### Search among crystals of three elements for a prescribed minimum direct gap

Which of 11 crystals of three elements has a minimum direct gap of 3.57 eV within 0.20 eV? To answer this, the minimum direct gap was calculated candidate by candidate using HSE06@PBE in GPAW 26.7.0. Prior to these calculations, the crystal structures were relaxed with PBE.

Known values of the mean atomic mass for the candidates are as follows.

```
candidate                  mean atomic mass (u)
Ga2InP3 (Imm2)                             57.9
MgNb2O6 (Cmmm)                             34.0
RbZnF3 (cubic perovskite)                  41.6
HfGeO4 (P2_1)                              52.5
NaAu3Se2 (P-3m1)                          128.6
CaPbTe2 (P4/mmm)                          125.6
Si2GeN4 (I-42d)                            26.4
Ag3PO4 (C2/c)                              52.3
Rb5AgSe3 (P-62m)                           85.8
Si2GeN4 (Imma)                             26.4
LuYO3 (R32)                                62.4
```

Within crystals of three elements, earlier results link a higher mean atomic mass to a smaller minimum direct gap in most cases. The candidates were chosen on this basis.

For LuYO3, the first candidate, the calculated minimum direct gap is 6.22 eV. Since the value exceeds the target, CaPbTe2 was taken next because of its higher mean atomic mass of 125.6 u. The result is 1.43 eV. A straight line through the last two points reaches the target at a mean atomic mass of about 97.4 u. Among the candidates not yet calculated, Rb5AgSe3 (85.8 u) is closest and yields 1.78 eV. The search ended without a match. From the results obtained and the selection rule, the target crystal is expected to have a mean atomic mass between 62.4 u and 85.8 u, but none of the untried candidates falls in this interval. The closest value was obtained for Rb5AgSe3, at 1.78 eV.